# A target electron affinity and where to find it among films that contain silicon

The goal is an electron affinity of 3.633 eV, within 0.100 eV, found among 13 films that contain silicon. The electron affinity of each candidate is calculated in turn with LAK in VASP. Before the calculations, each structure was relaxed with PBE.

Here is the band gap of each candidate, from earlier calculations.

| candidate | crystal structure | film | band gap (eV) |
|---|---|---|---|
| Y2Si3N4O3(100) | P-42_1m | 11.5 Å | 2.055 |
| Si3N4(0001) | P6_3/m | 5.9 Å | 2.811 |
| MgSiN2(010) | Pna2_1 | 9.7 Å | 3.414 |
| Y2Si2O7(110) | – | 11 Å, O at the surface | 4.612 |
| SiGeO4(010) | Cmmm | 9.3 Å | 2.514 |
| SiO2(100) | P4_12_12 | 10.2 Å | 2.627 |
| SiGe(110) | zinc blende | 9.9 Å, H-capped | 1.690 |
| Y2Si2SeO6(110) | – | 11 Å, Se at the surface | 4.365 |
| Si2GeN4(010) | P2_1/m | 7.5 Å | 1.332 |
| SiC(10-10) | P6_3mc | 10.7 Å, H-capped | 3.390 |
| MgSiO3(100) | C2/m | 18.8 Å | 5.261 |
| LiSi2N3(110) | Cmc2_1 | 13.8 Å | 4.334 |
| TiSiC2(11-20) | R3m | 9.6 Å | 1.044 |

For films that contain silicon, the band gap and the electron affinity have mostly moved in opposite directions in earlier results. So we pick candidates with that in mind.

Candidate one is SiO2(100), which gives 4.831 eV.

The result is too high. We move to LiSi2N3(110), whose band gap is larger at 4.334 eV, and get 1.481 eV.

Drawing a straight line through the last two results, the target should lie near a band gap of 3.237 eV. The closest remaining candidate is SiC(10-10) (3.390 eV), which gave 1.873 eV.

That is too low, so next is a crystal with a smaller band gap. This is Si3N4(0001), at 2.811 eV, and it gives 3.595 eV.

This is the crystal we were looking for, so the search stops here.